NiPd3Ge4 (Pm): setting the lattice parameter c by changing the pressure

At which pressure does the lattice parameter c of NiPd3Ge4 (Pm) reach 6.0323 Å, within 0.0060 Å? Calculations with PBEsol in GPAW 26.7.0 answer this. Only the values 0, 2.5, 5, 7.5 and 10 GPa can be sampled in the calculations.

A first run at 7.5 GPa yields 6.0002 Å. The last value was too low. It is known that pressure usually shortens the lattice parameters. This points to 2.5 GPa as the next setting. The run gave 6.0611 Å.

A linear estimate from the last two runs puts the target near 4.9 GPa. The closest setting is 5 GPa. It gives 6.0292 Å. This result lies close enough to the target of 6.0323 Å. The search stops after three runs.

The table below lists all runs in the order in which they were made.

```
pressure (GPa)   c (Å)
7.5             6.0002
2.5             6.0611
5               6.0292
```